**Reaching a set density in TiTa3Mo4 (Cmm2) by adjusting the biaxial strain in the (010) plane**

This section searches for the biaxial strain in the (010) plane at which TiTa3Mo4 (Cmm2) has a density of 12.03 g/cm³, within 0.01 g/cm³. The runs use EAM in LAMMPS. Results are available for -0.5, 0, +0.5 and +1 %, and nowhere in between.

First, at 0 %: 12.17 g/cm³.
So far the result is too high, and stretching a crystal usually lowers its density. This points to +1 % as the next setting. It gives 12.03 g/cm³.
That result is close enough to 12.03 g/cm³, and the search stops after two runs.